The task is to find, among 9 crystals of space group Immm, a crystal whose longitudinal speed of sound is 5.565 km/s to within 0.200 km/s. I run PBEsol calculations in the unnamed plane-wave code for one candidate after another.

From earlier calculations I already know the mean nearest-neighbour distance of each candidate:

```
candidate,mean nearest-neighbour distance (Å)
YSc4N5,2.235
Ba2SrS3,3.069
Lu2Se3,2.767
HfSi2,2.676
Sc2TeS2,2.606
K5NaMnCl8,2.787
Al2InFe3Co6,2.422
Sc4GaN5,2.194
Li4AgBr2Cl3,2.595
```

Earlier results for crystals of space group Immm show that those with a larger mean nearest-neighbour distance mostly have a lower longitudinal speed of sound. I use this to guide my choice. For Sc4GaN5, the first crystal I calculate, the result is 9.090 km/s. The result lies above the target. Next I take HfSi2, with a larger mean nearest-neighbour distance of 2.676 Å, and obtain 5.483 km/s. So this is the crystal the search was after, and I stop here.